For ZrTi2Pb3O9 (Pm) I look for the biaxial strain in the (001) plane that brings the volume per atom to 13.41 Å³, give or take 0.02 Å³, using PBEsol in GPAW 26.7.0. I can only run the calculations at 0, +0.75, +1.5 and +2.25 %.

I start at +2.25 %, which gives 13.53 Å³. Stretching a crystal usually gives it more volume. With the current value too high, that points me to +1.5 %, and the run there gives 13.40 Å³. The result matches the target of 13.41 Å³ closely enough, so I end the search.